We screen 8 point defects in crystals that contain nitrogen for a defect formation energy of 5.464 eV, within 0.200 eV, calculating one candidate after another with PBEsol in VASP. Each candidate's outward shift of the neighbours, as obtained in earlier calculations, is given in the table.

```json
[
  {"candidate": "Al4InN5", "crystal structure": "R3m", "defect": "N vacancy (site 1 of 5), cell of 39 atoms", "mean outward shift of neighbours (Å)": -0.07},
  {"candidate": "Hf2Nb2PC2N", "crystal structure": "I4/mmm", "defect": "P vacancy, cell of 31 atoms", "mean outward shift of neighbours (Å)": -0.09},
  {"candidate": "Hf2NbN3", "crystal structure": "Immm", "defect": "N vacancy (site 1 of 2), cell of 29 atoms", "mean outward shift of neighbours (Å)": 0.03},
  {"candidate": "ZrHf7C4N4", "crystal structure": "Fmm2", "defect": "Hf vacancy (site 4 of 5), cell of 31 atoms", "mean outward shift of neighbours (Å)": 0.11},
  {"candidate": "Hf3Sn3N8", "crystal structure": "R-3m", "defect": "Sn vacancy (6-fold site), cell of 27 atoms", "mean outward shift of neighbours (Å)": 0.14},
  {"candidate": "AlBN2", "crystal structure": "P3m1", "defect": "N vacancy (next to 1 B), cell of 35 atoms", "mean outward shift of neighbours (Å)": 0.16},
  {"candidate": "ScZr2InN4", "crystal structure": "R3m", "defect": "Zr vacancy (site 2 of 2), cell of 31 atoms", "mean outward shift of neighbours (Å)": 0.11},
  {"candidate": "HfTiCN", "crystal structure": "R3m", "defect": "C vacancy (next to 6 Ti), cell of 31 atoms", "mean outward shift of neighbours (Å)": 0.10}
]
```

The choice is guided by earlier results for point defects in crystals that contain nitrogen: where the outward shift of the neighbours is larger, the defect formation energy is mostly higher as well. We start with the N vacancy in Al4InN5, which gives 1.455 eV. Too low, so we move to a larger outward shift of the neighbours: the Hf vacancy in ZrHf7C4N4, with 0.11 Å, gives 5.420 eV. The result is within tolerance, and the search ends with this crystal after two runs.